Calculations with PBEsol in GPAW are used to find the pressure for which Cu3Ag3SnSb (Pmm2) attains a density of 9.91 g/cm³, to within 0.06 g/cm³. The settings considered here are restricted to 0, 4, 8 and 16 GPa.

The first run, at 16 GPa, yields 10.67 g/cm³.
It is known that pressure raises the density. With the current value too high, the calculation was therefore repeated at 4 GPa, which yielded 9.89 g/cm³.
The required setting is 4 GPa, for which 9.89 g/cm³ is found.